Lattice parameter c of B2PN (Pmm2) as a function of pressure

The target is a lattice parameter c of 5.042 Å for B2PN (Pmm2), with a tolerance of 0.001 Å. The setting varied is pressure, and each point is calculated with rev-vdW-DF2 in VASP. Calculations are available only at 0, 0.5, 1 and 1.5 GPa.

A first calculation at 0.5 GPa returns 5.045 Å.
Because pressure usually shortens the lattice parameters, a value that is too high points to 1.5 GPa as the next setting. That run gives 5.039 Å.
The last two runs, joined by a straight line, point to about 1.00 GPa. At 1 GPa, the nearest setting available, the result is 5.042 Å.
That matches the target of 5.042 Å within the tolerance, and the search stops here.